Out of 13 films with (100) faces, the aim was to find one with a band gap of 1.75 eV, allowing 0.20 eV. Candidates were calculated one after another with r2SCAN in VASP 6.6.1. Before the search, we gathered the mean nearest-neighbour distance of each candidate from earlier calculations:

```
candidate,crystal structure,film,mean nearest-neighbour distance (Å)
CaLi2SiO4(100),I-42m,7.6 Å,1.7846
HfTiO4(100),I-4m2,7.8 Å,1.9022
Al2InP3(100),Imm2,5.9 Å,2.3654
RbO(100),Immm,4.2 Å,2.0898
ZrCuSiAs(100),P4/nmm,3.6 Å,2.4708
TiNiGe2(100),Pmn2_1,3.9 Å,2.4393
AlGa2SbAs2(100),I-4m2,8.2 Å,2.4755
LaAgSb2(100),P4/nmm,8.8 Å,2.9055
TaTe4(100),P4/mcc,19.9 Å,2.8872
Mg5ZnO6(100),C2/m,12.7 Å,2.0933
GeSn(100),C2/m,8.1 Å,2.6593
MoAs2(100),C2/m,7.9 Å,2.5642
AlGa2P3(100),C2,17.3 Å,2.3466
```

For films with (100) faces, earlier results indicated that a larger mean nearest-neighbour distance mostly went with a smaller band gap. We used this to choose among the candidates.

1. A first run was made for MoAs2(100), giving 0.00 eV.
2. Since the value was below the target, the search moved to a smaller mean nearest-neighbour distance with Mg5ZnO6(100), at 2.0933 Å, which gave 3.83 eV.
3. A straight line through the last two results put the target at a mean nearest-neighbour distance of about 2.3490 Å. Of the remaining candidates, AlGa2P3(100) came nearest, at 2.3466 Å, and gave 1.44 eV.

The search was closed after three runs. Based on what had been computed and on the rule that steered the choice of candidates, a mean nearest-neighbour distance between 2.0933 Å and 2.3466 Å was expected for the wanted crystal. No untried candidate fell between those bounds. The result nearest to the goal was 1.44 eV, obtained for AlGa2P3(100).